At which biaxial strain in the (010) plane does the mean nearest-neighbour distance of GaInSbAs (Cm) come to 2.6520 Å, within 0.0020 Å? The question was answered with PBE calculations carried out in VASP 6.6.1. Runs are available at 0, +1, +2 and +3 % and at no other settings, which means the setting in question can only be one of these.

Starting at 0 %, the calculation gives 2.6120 Å. It is known that stretching a crystal usually moves its atoms apart. With the current value too low, this pointed the search toward +2 %, and the run there gave 2.6391 Å. From a straight line through the last two runs, the target should be reached at about +3.0 %. The next run is therefore made at +3 %, the nearest setting available, and gives 2.6533 Å. This lies within the tolerance, so the search ends here after three runs.